Question: which of 12 crystals of space group R3m has an effective hole mass of 1.196 mₑ, within 0.060 mₑ? The effective hole mass is calculated for one candidate at a time, with PBEsol in VASP.

The table below gives the minimum direct gap of the candidates as found in earlier calculations.

| candidate | minimum direct gap (eV) |
|---|---|
| CdSnS2 | 1.302 |
| AlGa6As7 | 0.541 |
| Na3LiICl3 | 2.739 |
| Zn3Hg2S5 | 0.306 |
| MgZn3SeS3 | 1.585 |
| Mg3CdSe3S | 2.013 |
| NaYBr2Cl2 | 3.777 |
| InAlSb2 | 0.401 |
| AlGa3SbP3 | 0.426 |
| ZrGe2SnO6 | 2.649 |
| CuSbSeO | 1.037 |
| RbLiTa2O6 | 2.539 |

Guide for the choice: in earlier results for crystals of space group R3m, minimum direct gap and effective hole mass mostly rise together. First candidate: AlGa6As7, with an effective hole mass of 0.087 mₑ. The result lies below the target. The next candidate therefore has a larger minimum direct gap: RbLiTa2O6, at 2.539 eV, which gives 1.546 mₑ. By a straight-line estimate the target lies at a minimum direct gap of about 2.060 eV. Next is Mg3CdSe3S (2.013 eV), the closest left: 0.467 mₑ. After three runs, still no crystal found. Target: 1.196 mₑ. Going by the results and the search rule, the minimum direct gap of the wanted crystal should lie between 2.013 eV and 2.539 eV. None of the remaining candidates lies there. The nearest result was that of RbLiTa2O6, 1.546 mₑ.